I looked for the pressure at which SnP3 (R-3m) has a maximum zone-centre phonon frequency without LO shift of 385.7 cm⁻¹, within 1.0 cm⁻¹. The runs used PBE in the unnamed plane-wave code. We can only run it at 0, 2, 4 and 8 GPa.

The starting point was 0 GPa, which gave 390.6 cm⁻¹.

The first run used a setting at one end of the range, and its value was too high. So only settings on one side are left. Next I tried 2 GPa. It gives 388.9 cm⁻¹.

From the last two runs, a linear estimate gives roughly 5.8 GPa. So I ran 4 GPa, the nearest setting. That gave 383.5 cm⁻¹.

2 GPa and 4 GPa are neighbours among the settings. The target of 385.7 cm⁻¹ lies between their results, but neither is within the tolerance. The closest is 4 GPa, with 383.5 cm⁻¹. A straight line between the two reaches the target at about 3.2 GPa.